Which of 9 films with (11-20) faces has an electron affinity of 4.39 eV, within 0.10 eV? The electron affinity is calculated with LDA in SIESTA, one candidate at a time. Structures were relaxed beforehand with PBE.

For every candidate, the band gap is already available from previous calculations and is listed below.

```
candidate          crystal structure    film  band gap (eV)
InAuTe2(11-20)                  P3m1   4.6 Å            1.5
MgCdTe2(11-20)                  P3m1   9.3 Å            2.0
Al2InSb3(11-20)                 P3m1   9.0 Å            0.9
ZnSiN2(11-20)                    R3m   9.3 Å            1.3
InGaZnO4(11-20)                  R3m   5.0 Å            1.1
KCaCO3F(11-20)                 P-6m2  12.9 Å            4.0
AlInCu2Se4(11-20)              P-3m1   5.9 Å            1.0
CaIF(11-20)                 P6_3/mmc  11.0 Å            3.7
LiNbS3(11-20)                    R3c   6.3 Å            1.0
```

The band gap serves as a guide here, since earlier results for films with (11-20) faces show that a larger band gap mostly comes with a smaller electron affinity. First run: InAuTe2(11-20), giving 3.92 eV. Since that is too low, AlInCu2Se4(11-20), with a smaller band gap of 1.0 eV, is next. Result: 4.65 eV. Linear estimate: band gap ≈ 1.2 eV. Closest remaining candidate: InGaZnO4(11-20), at 1.1 eV. Result: 5.10 eV. InGaZnO4(11-20) breaks the rule of thumb: its result lies further from the target, so more than the band gap plays a part. Since that is too high, ZnSiN2(11-20), with a larger band gap of 1.3 eV, is next. Result: 4.33 eV. This crystal is the one sought, and the search ends here.